In this exercise, the biaxial strain in the (010) plane is varied until the in-plane stress of TaCu3As2I2 (Cmm2) equals 0.61 GPa within 0.10 GPa. The values are calculated with PBEsol using VASP 6.6.1. Calculations are available only at the following settings: -1.5, -0.75, +0.75 and +1.5 %.

Starting at +1.5 %, we obtain 1.09 GPa. As the value found so far is too high and more stretching needs more tensile stress, the search continues with -0.75 %. The result at this setting is -0.62 GPa. A linear estimate from the last two results places the target near +0.87 %. We therefore run at +0.75 %, the nearest setting available, and obtain 0.57 GPa. This value is close enough to 0.61 GPa, and the search is complete after three runs.